The task is to find a crystal with an electron affinity of 3.13 eV, within 0.07 eV. There are 14 films that contain tin to choose from. We calculate them one by one with PBEsol in GPAW.

Below is the mean nearest-neighbour distance of each candidate, as found in earlier calculations.

| candidate | crystal structure | film | mean nearest-neighbour distance (Å) |
|---|---|---|---|
| SnSe(001) | rock salt | 14.9 Å | 2.84 |
| MgSnN2(11-20) | R3m | 3.4 Å | 1.95 |
| GeSnO4(010) | Cmmm | 13.1 Å | 1.94 |
| CdSnP2(11-20) | P3m1 | 8.3 Å | 2.47 |
| SnPbTeSe(11-20) | R3m | 8.7 Å | 2.84 |
| HfSnO4(010) | P2_1/c | 4.8 Å | 1.98 |
| SnSiO4(001) | P-42_1m | 11.9 Å | 1.86 |
| Mg2Sn(111) | antifluorite | 15.6 Å | 2.88 |
| Sn2TeS(11-20) | R-3m | 4.3 Å | 2.70 |
| CdSnAs2(110) | I-42d | 6.5 Å | 2.59 |
| SnPb2TeSe2(100) | Imm2 | 8.7 Å | 2.84 |
| GeSn2C(11-20) | R3m | 5.9 Å | 2.19 |
| CdGeSnO4(010) | – | 10 Å, Ge at the surface | 2.07 |
| GeSnSeS(11-20) | R3m | 4.0 Å | 2.52 |

Among films that contain tin, a larger mean nearest-neighbour distance mostly goes with a smaller electron affinity. Earlier results show this. It guides our choice.

First we calculate Sn2TeS(11-20). Its electron affinity is 3.70 eV. This is too high. So we pick a crystal with a larger mean nearest-neighbour distance: Mg2Sn(111), with 2.88 Å. It gives 3.16 eV. The result is close enough to 3.13 eV, and the search stops here.